The question considered is which of 13 crystals of three elements reaches an effective hole mass of 1.61 mₑ, with a tolerance of 0.06 mₑ. The effective hole mass is computed candidate by candidate, with PBE in Quantum ESPRESSO. All calculations start from structures previously relaxed with PBEsol. Values of minimum direct gap from earlier calculations are available for all candidates and are shown here.

<table>
<tr><th>candidate</th><th>minimum direct gap (eV)</th></tr>
<tr><td>In4SeS3 (Pm)</td><td>1.438</td></tr>
<tr><td>TiSiC2 (P-4m2)</td><td>0.445</td></tr>
<tr><td>Ca2ZnN2 (I4/mmm)</td><td>1.060</td></tr>
<tr><td>GaCuS2 (I-42d)</td><td>0.864</td></tr>
<tr><td>AlBi3O6 (R3)</td><td>2.431</td></tr>
<tr><td>Al4InP5 (R3m)</td><td>2.038</td></tr>
<tr><td>GeSn3O8 (C2/m)</td><td>0.984</td></tr>
<tr><td>Mg3Al2O6 (R3m)</td><td>3.772</td></tr>
<tr><td>Zn2TeSe (P3m1)</td><td>0.559</td></tr>
<tr><td>ZrGeO4 (Cmmm)</td><td>1.460</td></tr>
<tr><td>BaLiP (P-62m)</td><td>0.773</td></tr>
<tr><td>YAlO3 (R-3c)</td><td>5.185</td></tr>
<tr><td>CaCd2As2 (P-3m1)</td><td>0.356</td></tr>
</table>

Earlier results for crystals of three elements show that those with a larger minimum direct gap mostly have a larger effective hole mass. This guides the choice of the next candidate. BaLiP is taken first. Its effective hole mass comes out as 0.31 mₑ. Too low, so the search moves to a larger minimum direct gap. Mg3Al2O6, with 3.772 eV, gives 2.81 mₑ. The straight line through the two most recent results reaches the target at a minimum direct gap of about 2.332 eV. AlBi3O6, whose minimum direct gap of 2.431 eV is nearest, yields 1.59 mₑ. With this result the target of 1.61 mₑ is met within the tolerance, and this crystal is therefore the answer.